Calculations with PBEsol, performed in VASP, are used to determine the biaxial strain in the (0001) plane at which La2TiZnO6 (R-3) attains a density of 6.911 g/cm³, to within 0.010 g/cm³. The set of settings at which calculations were possible is limited to -3, -2, -1 and 0 %.

The starting point is -2 %, for which the calculation returns 6.839 g/cm³. The search has so far produced a value that is too low. As stretching a crystal usually lowers its density, the next run is made at -3 %, which returns 6.914 g/cm³. Since this agrees with the target of 6.911 g/cm³ to within the tolerance, the search concludes after two runs. An interpolation between the runs places the exact value of 6.911 g/cm³ at approximately -2.96 %.